# Target ionisation energy: a search among films that contain tin

This workflow searches 9 films that contain tin for an ionisation energy of 4.464 eV, accepting results within 0.100 eV. Each candidate is calculated in turn with PBE in VASP. The geometries used here were obtained from an earlier relaxation with PBEsol. Earlier calculations give the following values of band gap for the candidates.

| candidate | crystal structure | film | band gap (eV) |
|---|---|---|---|
| SrSnS3(010) | Pnma | 5.8 Å | 1.6 |
| Ge2SnO6(001) | C2/c | 5.3 Å | 1.3 |
| SnPbTeS(11-20) | R3m | 8.6 Å | 0.9 |
| Ge2SnTe3(010) | Cm | 4.2 Å | 0.5 |
| HfSnO4(010) | Cmmm | 13.7 Å | 1.8 |
| Si3Ge2Sn(11-20) | P3m1 | 4.0 Å, H-capped | 2.1 |
| SnGeSiC(11-20) | R3m | 3.7 Å | 0.8 |
| Sn5Se4S(11-20) | R-3m | 8.4 Å | 0.7 |
| SnF2(001) | P4_12_12 | 10.3 Å | 2.9 |

The search draws on a trend seen in earlier results for films that contain tin, where a larger band gap mostly comes with a higher ionisation energy.

The search starts with SrSnS3(010). Its ionisation energy comes out at 6.131 eV. As the value exceeds the target, a crystal with a smaller band gap is chosen next. This is Ge2SnTe3(010), at 0.5 eV, and the result is 4.347 eV. Drawing a straight line through the two most recent results points to a band gap near 0.6 eV. We therefore try Sn5Se4S(11-20) (0.7 eV) and obtain 4.491 eV. That matches the target within the tolerance, and the search stops.